The question is which pressure brings the volume per atom of NiCu (R-3m) to 10.427 Å³, within 0.010 Å³. It is answered with r2SCAN+rVV10 in the unnamed code. Values are available at 0, 2, 4 and 6 GPa. Other settings have no entries.

First run: at 0 GPa, 10.720 Å³. So far the result is too high. We know that pressure lowers the volume per atom. This points to 2 GPa, which gives 10.618 Å³. A linear estimate from the last two runs gives about 5.7 GPa. We run at the nearest setting, 6 GPa, and get 10.431 Å³. The result is within the tolerance, so no further run is needed.

All runs from this search are listed below in the order they were made.

```
pressure (GPa)  volume per atom (Å³)
0                             10.720
2                             10.618
6                             10.431
```